This search aimed to find the strain along [010] under uniaxial stress that brings the mean nearest-neighbour distance of TaMnGe4 (C2/m) to 2.626 Å, within 0.002 Å. All runs used PBEsol in GPAW 26.7.0. Runs were only possible at -1.2, 0, +1.2 and +2.4 %.

The search began at 0 %. The result was 2.629 Å. Because stretching a crystal usually moves its atoms apart and the last result was too high, the next setting followed directly: -1.2 %. Its run gave 2.621 Å. Neither -1.2 % nor 0 % gave a result within the tolerance, although 2.626 Å lay between their results and no setting exists between them. The nearer one was 0 %, at 2.629 Å. Interpolating linearly gave roughly -0.5 % for the target.